## A search among crystals that contain sulfur for a specified band gap

The aim is to find, among 8 crystals that contain sulfur, a crystal whose band gap is 1.39 eV to within 0.05 eV. Candidates are calculated one after another using r2SCANh in the unnamed code. The crystal structures had been relaxed beforehand with PBE. The candidates and their mean atomic mass, which is already known, are given below.

```
candidate          mean atomic mass (u)
Cd4SeS3 (P3m1)                     78.1
Zn2TeS (P3m1)                      72.6
Mg2ZnCdS4 (Cm)                     44.3
CdS (wurtzite)                     72.2
Zn4SeS3 (P3m1)                     54.6
Zn6Te3Se2S (P31m)                  80.4
PdSeS (Pca2_1)                     72.5
AlInCu2S4 (P-3m1)                  49.6
```

The selection is guided by a trend seen in earlier results for crystals that contain sulfur: those with a higher mean atomic mass tend to have a smaller band gap.

Calculation begins with AlInCu2S4, which gives 2.14 eV. The last value being too high, CdS follows, with a higher mean atomic mass of 72.2 u. It returns 2.16 eV. The value for CdS runs counter to the rule of thumb, moving away from the target. Mean atomic mass is therefore not the sole guide, and further candidates are considered. Being too high, the last result points to a higher mean atomic mass. Zn6Te3Se2S, with 80.4 u, is calculated next and gives 1.42 eV. This crystal therefore meets the requirement, and the search concludes after three runs.